Which of these 9 films that contain sulfur has an ionisation energy of 6.047 eV, within 0.100 eV? We calculate the ionisation energy for one candidate at a time, using r2SCAN in the unnamed code. The table below lists the band gap for each candidate, taken from earlier calculations.

```
candidate       crystal structure    film  band gap (eV)
MgCdSeS(11-20)               P3m1  16.7 Å           2.53
Ag2GeTeS2(100)               Imm2   8.3 Å           1.31
VTl2CS(11-20)               P-6m2   3.5 Å           0.69
SrSO3(010)                 P2_1/m  10.5 Å           4.48
Cd5SeS4(11-20)                R3m   6.3 Å           2.09
SiS2(110)                   I-42d  11.7 Å           2.82
CaSO4(001)                   Cmcm  10.5 Å           6.32
PbSbS2Br(100)                C2/m   6.8 Å           0.58
LaSO(110)                    Cmce  10.7 Å           2.18
```

Earlier results for films that contain sulfur show that those with a larger band gap mostly have a higher ionisation energy. We use this to guide our choice.

We begin with VTl2CS(11-20), and the result is 3.706 eV. The value is below the target. We move to a larger band gap and pick SrSO3(010), with 4.48 eV, which gives 5.980 eV. This is the one we were after, with the target of 6.047 eV met, and the search ends after two runs.